### Which of the crystals of three elements has the wanted formation energy

The task is to find, among 10 crystals of three elements, one whose formation energy is -1.0368 eV/atom, within 0.1000 eV/atom. I calculate candidates one by one with PBEsol in SIESTA 5.4.2.

The table below lists the volume per atom of each candidate from earlier calculations.

```
candidate  structure  volume per atom (Å³)
CuAg3Sn4       P-3m1                21.564
ScAlO3           R32                10.088
NbRuGe         P-6m2                15.244
AgSn2As2        R-3m                23.347
CaMg2Sb2       P-3m1                27.936
LiInS2          R-3m                18.593
Sc3GaO6           Cm                11.475
LuYIn6        P4/mmm                23.544
ZnCdO2         P-4m2                13.832
InAgSn            Cm                24.297
```

Earlier results for crystals of three elements show that those with a larger volume per atom mostly have a higher formation energy, and I use that to guide the choice.

The first candidate is Sc3GaO6, with a formation energy of -3.2944 eV/atom. Too low, so I move to a larger volume per atom. CuAg3Sn4 has 21.564 Å³ and comes out at 0.0367 eV/atom. Going by a straight line through the last two results, the target lies near a volume per atom of 18.313 Å³. The closest remaining candidate is LiInS2, at 18.593 Å³, which gives -1.0139 eV/atom. It falls within the tolerance, so this crystal is the one, found after three runs.